Finding a match for a specified volume per atom among crystals that contain phosphorus

To find a crystal among 9 crystals that contain phosphorus whose volume per atom equals 24.75 Å³ within 0.50 Å³, we calculated the volume per atom candidate by candidate using MACE-MPA-0+D3(BJ) in MACE. For all candidates, the mean atomic mass is available in advance and is summarized below.

| candidate | structure | mean atomic mass (u) |
|---|---|---|
| Al2GaP3 | P3m1 | 36 |
| SnPbAsP | R3m | 108 |
| GaP3O9 | Cc | 24 |
| GaB3PN3 | Cm | 22 |
| Al2InAsP2 | Imm2 | 51 |
| Al2In2AsP3 | R3m | 56 |
| GaIn2AsP2 | Imm2 | 73 |
| Al4As3P | P-43m | 45 |
| Al2GaIn2P5 | Cm | 51 |

For crystals that contain phosphorus, a higher mean atomic mass has mostly been found alongside a larger volume per atom in earlier results, which informed the order in which candidates were examined.

The first candidate, Al4As3P, gives a volume per atom of 22.05 Å³.

As the value lies below the target, the search continued with Al2In2AsP3, which has a higher mean atomic mass of 56 u and gives 23.44 Å³.

A straight line through the last two results puts the target at a mean atomic mass of about 66 u. Of the candidates left, GaIn2AsP2 comes nearest, with 73 u. It gives 24.85 Å³.

With agreement within the tolerance, this crystal is the one sought, found after three runs.